At which biaxial strain in the (001) plane does the strain normal to the plane of WO3 (ReO3 type) reach -0.141 % within 0.010 %? Determined by calculations with PBEsol in GPAW. Of all settings, only -1, -0.5, +0.5 and +1 % can be used for runs.

First run at +0.5 % gives -0.070 %. It is known that a crystal that is stretched in a plane usually gets thinner across it. With the value too high, this favours +1 %, which gives -0.139 %. The search is complete after two runs, as this result lies within tolerance.